To find at which biaxial strain in the (001) plane the mean nearest-neighbour distance of TaNb3C2N2 (I4/mmm) comes to 2.2062 Å, within 0.0010 Å, we ran calculations with r2SCAN in the unnamed code. Runs are possible at -1.5, -1, -0.5 and 0 % and at no other setting.

The first run, at 0 %, gives 2.2118 Å. With the result too high, the choice of the next setting follows from the fact that stretching a crystal usually moves its atoms apart. Running -0.5 % gives 2.2063 Å. That is within the accepted range of the target, so the search finishes here.